Pressure and the product of resistivity and mean free path of TiRu (CsCl type)

For TiRu (CsCl type), we look for the pressure at which the product of resistivity and mean free path equals 13.40 ×10⁻¹⁶ Ω m² within a tolerance of 0.02 ×10⁻¹⁶ Ω m². The answer is found by running LDA calculations in VASP at several settings. Because runs are possible only at 0, 1.5, 3 and 4.5 GPa, any setting outside this list lies beyond what the data set can address.

The initial run is made at 0 GPa and gives 13.54 ×10⁻¹⁶ Ω m².
The search began at one end of the settings, where the result turned out too high. Only one direction was left open after that, and the following run, at 1.5 GPa, gave 13.41 ×10⁻¹⁶ Ω m².
The result falls within the tolerance around the target 13.40 ×10⁻¹⁶ Ω m², which ended the search after two runs.